Adjusting share of Mg replaced by Cd to reach a given density in MgSe (zinc blende)

Goal: a density of 5.440 g/cm³ for MgSe (zinc blende), within 0.100 g/cm³, set by share of Mg replaced by Cd. All runs are r2SCAN calculations in VASP 6.6.1. The answer must come from runs at 0, 25, 50, 75 and 100 %, since these are the only settings that can be computed.

Run 1 is at 0 %: 3.275 g/cm³. The opening run at the end of the available range fell short of the target. With one side excluded, 25 % is tried next. It gives 3.879 g/cm³. A straight line through the last two runs reaches the target near 90 %. The nearest available setting, 100 %, gives 5.497 g/cm³. The target is met within the tolerance, which ends the search.